## The share of O replaced by N at which Mg2ZrO4 (I-42d) reaches the lattice parameter c I was after

My question here is simple: what share of O replaced by N brings the lattice parameter c of Mg2ZrO4 (I-42d) to 7.2000 Å, give or take 0.0030 Å? To find out, I ran SevenNet-l3i5 calculations in SevenNet. I could only run the calculations at 0, 3.12, 6.25 and 12.5 %, so the answer has to come from those settings.

I started at 3.12 % and got 7.2142 Å. That is too high, and one run does not tell me which way to go, so I tried 0 % next. It gives 7.2666 Å.

Wrong direction. On the other side, at 6.25 %, the result is 7.2058 Å. That step went the right way but not far enough, so I went further, to 12.5 %. It gives 7.1918 Å. No available setting meets the target of 7.2000 Å within the tolerance. It sits between the results for 6.25 % and 12.5 %, which are neighbours, and the nearer one is 6.25 % at 7.2058 Å. Interpolating linearly between the two puts the target at about 8.8 %.